We search for the biaxial strain in the (001) plane that brings the volume per atom of Mg5ZnO6 (Cmmm) to 9.42 Å³, within 0.01 Å³, using LDA calculations in CP2K. Runs can be made at -1, -0.5, 0, +0.5 and +1 % and at no other settings.

Starting at 0 %, the result is 9.29 Å³. Because stretching a crystal usually gives it more volume, a value that is too low points to the next setting, +1 %. It gives 9.42 Å³. This lies within the tolerance, and the search is complete.